Which of the 11 crystals that contain calcium has a Debye temperature within 20.00 K of 505.37 K? I calculated the candidates in turn with PBE, using the unnamed code. From earlier calculations, the volume per atom is already available for all candidates:

| candidate | structure | volume per atom (Å³) |
|---|---|---|
| CaMnSe2 | I4_1/amd | 23.07 |
| SrCaZr2O6 | Cmmm | 13.84 |
| Ca2Al7GaO14 | P1 | 12.93 |
| CaTiO3 | cubic perovskite | 11.70 |
| BaCa3Cl4F4 | I4mm | 19.56 |
| CaHfAl2O6 | P4/mmm | 9.96 |
| Ca3Mg3N4 | P2/m | 16.16 |
| CaAg | CsCl type | 25.76 |
| CaZr2PbO6 | Cmmm | 13.98 |
| CaLaBi2O6 | Fm-3m | 17.07 |
| CaNi3C | Pm-3m | 12.38 |

Among crystals that contain calcium, a larger volume per atom has generally gone together with a lower Debye temperature in earlier results. The selection here is guided accordingly.

For the first candidate, CaMnSe2, the Debye temperature comes out as 299.56 K.

Too low, so CaLaBi2O6 was next, as its volume per atom of 17.07 Å³ is smaller. The result was 317.31 K.

The value is too low. Moving to a smaller volume per atom, the next candidate was CaTiO3, with 11.70 Å³, and it gave 755.93 K.

A linear estimate from the last two points places the target near a volume per atom of 14.77 Å³. The closest remaining candidate is CaZr2PbO6, at 13.98 Å³, which yielded 497.84 K.

That matches the target of 505.37 K, so this crystal is the one looked for.